Goal: find which of 9 crystals of space group Fm-3m has a maximum zone-centre phonon frequency without LO shift of 288 cm⁻¹, within 20 cm⁻¹. The maximum zone-centre phonon frequency without LO shift is calculated for one candidate at a time with PBEsol in VASP. The candidates, with mean nearest-neighbour distance as known from earlier calculations:

```
candidate	mean nearest-neighbour distance (Å)
Ba2LaSbO6	2.240
PbAsO3	2.081
Rb2AgBiCl6	2.856
Ba2ZrSnO6	2.244
Hg3Bi	3.191
Cs2YAgBr6	2.993
Cs2KYCl6	2.899
GaRu3	2.609
Ba2ScNbO6	2.184
```

In crystals of space group Fm-3m, mean nearest-neighbour distance is a useful guide, since earlier results mostly pair a larger mean nearest-neighbour distance with a lower maximum zone-centre phonon frequency without LO shift.

1. Starting with Hg3Bi: 60 cm⁻¹.
2. Since the value is too low, Rb2AgBiCl6 is tried next for its smaller mean nearest-neighbour distance of 2.856 Å. It gives 282 cm⁻¹.

This is the crystal sought, and the search ends.